**Matching a set mean nearest-neighbour distance among crystals of space group I-4**

Target: a mean nearest-neighbour distance of 2.6278 Å, within 0.0300 Å, among 10 crystals of space group I-4. Calculations run one candidate at a time, with LDA in SIESTA. The table gives the mean atomic mass of each candidate, known in advance.

| candidate | mean atomic mass (u) |
|---|---|
| ZnAlGaSe4 | 68.3 |
| Zn2GeSnP4 | 55.7 |
| BaCaW2O8 | 56.1 |
| LiZnPS4 | 33.1 |
| CdCuAgGeTe4 | 108.4 |
| In2CuAgS4 | 66.2 |
| Al2HgTe4 | 109.3 |
| SrMo2PbO8 | 51.2 |
| Zn4SiGeO8 | 35.0 |
| CaZrTiPbO6 | 48.2 |

The choice follows earlier results for crystals of space group I-4: those with a higher mean atomic mass mostly have a larger mean nearest-neighbour distance as well.

First candidate: BaCaW2O8, with a mean nearest-neighbour distance of 1.9147 Å. Since the value is too low, Al2HgTe4 is tried next for its higher mean atomic mass of 109.3 u. It gives 2.6410 Å. Close enough to 2.6278 Å, so this crystal is the one looked for.